### Search over biaxial strain in the (100) plane for a target volume per atom of Ga3InN4 (Cm)

The question addressed is at which biaxial strain in the (100) plane the volume per atom of Ga3InN4 (Cm) reaches 11.92 Å³, within 0.05 Å³. This is answered by PET-OMAD-S+D3(BJ) calculations in UPET. The choice of setting is confined to -3, -1.5, 0, +1.5 and +3 %, as runs cannot be performed anywhere else.

A first run was made at 0 %, giving 12.16 Å³. The result so far is too high. Given that stretching a crystal usually gives it more volume, the appropriate next setting is -3 %, and the value obtained with it is 11.65 Å³. A linear estimate from the last two runs places the target near -1.4 %. The closest available setting is -1.5 %, where 11.91 Å³ was obtained. The tolerance is met, so the search is ended here.